Calculations with revTPSS in VASP are run on one candidate at a time to find which of 12 crystals that contain scandium has a band gap of 2.41 eV, within 0.20 eV. The crystal structures used here had already been relaxed with PBE before these calculations were run.

Each candidate's mean atomic mass was already known, and these values are collected below.

\begin{tabular}{lr}
\hline
candidate & mean atomic mass (u) \\
\hline
ScIn2BN4 (Pm) & 42.68 \\
ScInN2 (R-3m) & 46.95 \\
Sc3Al4GaN8 (R-3m) & 26.54 \\
YScAl2O6 (P-3m1) & 28.38 \\
Sc3Mn3Sn2 (P-6m2) & 67.14 \\
ScAlGa2N4 (Pm) & 33.43 \\
Sr4ScNbSe8 (C2/m) & 80.01 \\
Sc2AlGa3In2O12 (R3) & 37.38 \\
CsRbKScH6 (F-43m) & 30.85 \\
Sc2Si2O7 (C2/m) & 23.46 \\
Sc2GaN3 (P-3m1) & 33.61 \\
YSc4N5 (Immm) & 33.88 \\
\hline
\end{tabular}

In earlier results for crystals that contain scandium, a smaller band gap mostly appears together with a higher mean atomic mass, and the search used this relation to decide which candidates to calculate. For YScAl2O6, the first crystal tried, the result is 3.78 eV. Since the value lies above the target, the search moves to a higher mean atomic mass and takes ScIn2BN4 (42.68 u), which yields 0.74 eV. According to a linear estimate based on the last two results, a mean atomic mass of about 34.82 u should meet the target. Of the remaining candidates, YSc4N5 lies closest at 33.88 u, and the calculation returns 0.00 eV. Contrary to the rule of thumb, YSc4N5 took the value further from the target. The mean atomic mass evidently does not decide the outcome by itself, and the search goes on. Being below the target, this calls for a lower mean atomic mass. The next candidate is therefore CsRbKScH6, whose mean atomic mass of 30.85 u leads to 3.41 eV. That result is too high, so the next candidate is a crystal with a higher mean atomic mass: Sc2GaN3, whose mean atomic mass is 33.61 u. It gives 0.80 eV. The value falls short, so ScAlGa2N4 is calculated next, as its mean atomic mass of 33.43 u is lower. This gives 2.48 eV. With this the search ended, since this crystal meets the target of 2.41 eV, after six runs in total.